Screening of crystals of space group F-43m for a chosen Young's modulus

Which of 8 crystals of space group F-43m reaches a Young's modulus of 117 GPa? A deviation of up to 10 GPa is accepted. The candidates are calculated one after the other, using PET-OMAD-S in UPET. The following table gives the volume per atom of the candidates. These values come from earlier calculations.

\begin{tabular}{lr}
\hline
candidate & volume per atom (Å³) \\
\hline
Li2AgGe & 14.744 \\
TiAl2Ru & 14.261 \\
Li2AuSn & 16.632 \\
Si7GeC8 & 10.532 \\
ZrSi4GeN8 & 9.448 \\
Si7SnC8 & 10.994 \\
Si7PbC8 & 11.207 \\
Li2InPd & 15.722 \\
\hline
\end{tabular}

Guide for the search: earlier results for crystals of space group F-43m. In these, the Young's modulus is mostly lower where the volume per atom is larger.

Si7SnC8 is calculated first. It gives 353 GPa. Too high. The next pick is Li2InPd, whose volume per atom is larger, at 15.722 Å³. It gives 51 GPa. Linear estimate: volume per atom of about 14.689 Å³. Nearest remaining candidate: Li2AgGe, at 14.744 Å³. Result: 74 GPa. Since the value is too low, TiAl2Ru follows. Its volume per atom of 14.261 Å³ is smaller. The calculation gives 122 GPa. Its value meets the target of 117 GPa within the tolerance. The search stops with this crystal.